Out of 10 crystals that contain tungsten, we want one whose density comes to 14.4 g/cm³, with a tolerance of 0.3 g/cm³. The density is computed with optB88-vdW in VASP, one candidate after another.

Before starting, here is the mean atomic mass of every candidate, taken as known.

```
candidate          mean atomic mass (u)
WSnS4 (P-6m2)                     71.80
WN (P6_3/mmc)                     98.92
WMo (CsCl type)                  139.90
Co3W (Cu3Au type)                 90.16
TaWN2 (P4/mmm)                    98.20
W3MoSi8 (C2/m)                    72.68
CoW4P (P4/mcc)                   137.54
Hf3W4Si5 (Cm)                    117.60
TaCuW2 (P4mm)                    153.04
NbAl2W5 (P-4m2)                  133.26
```

For crystals that contain tungsten, earlier results suggest that the mean atomic mass and the density rise together: a higher mean atomic mass mostly means a higher density. The choice of candidate follows this rule.

For Hf3W4Si5, the first crystal we try, the result is 11.6 g/cm³. Too low. We pick WMo, whose mean atomic mass is higher at 139.90 u, and obtain 14.5 g/cm³. That matches the target within the tolerance, and the search ends with this crystal.